### Pressure and the lattice parameter c of In3Ni8Bi (P-6m2)

The target was a lattice parameter c of 10.530 Å, within 0.006 Å, for In3Ni8Bi (P-6m2), to be reached by choosing the pressure. The calculations were done with SevenNet-0 in SevenNet. Only 0, 1.5, 3 and 6 GPa were available as settings for the runs.

A first run was made at 3 GPa, giving 10.473 Å.

At this point the result was too low. It is known that pressure usually shortens the lattice parameters, so the search moved to 0 GPa. This gave 10.534 Å.

This met the target within the tolerance. In all, two runs were made.

An interpolation between the results placed exactly 10.530 Å at about 0.20 GPa.